Calculations in MACE with MACE-MPA-0+D3(BJ) are used here. They should find the pressure at which ZnCd5O6 (P-3m1) reaches a lattice parameter c of 15.918 Å, within 0.030 Å. The choice of settings is fixed. Calculations can be done at 0, 5, 10 and 20 GPa, and at no other values.

The first run, at 5 GPa, gives 16.073 Å. Here the result is too high. It is known that pressure usually shortens the lattice parameters. Following this, we try 20 GPa. It yields 15.704 Å. By a straight line through the last two points, the target lies at about 11.3 GPa. The run at 10 GPa, the nearest setting, gives 15.928 Å. This is within the tolerance. The search ends.